Target isotopically pure lattice thermal conductivity at 300 K of C (diamond): scan over biaxial strain in the (001) plane

At which biaxial strain in the (001) plane does the isotopically pure lattice thermal conductivity at 300 K of C (diamond) come to 3065 W/(m K), within 40 W/(m K)? Runs with PBEsol in GPAW were made to find out. Only the settings -1.6, -0.8, 0, +0.8 and +1.6 % were available for the runs.

The first run, at -1.6 %, gave 3598 W/(m K).

With the first run already at the end of the available settings and its result too high, only one side was left to search. The run at 0 % followed and gave 3220 W/(m K).

The last two runs, joined by a straight line, met the target near +0.66 %. The next run used +0.8 %, as near as was available, and gave 3056 W/(m K).

With 3056 W/(m K) at +0.8 %, the target was reached. In all, three runs were made.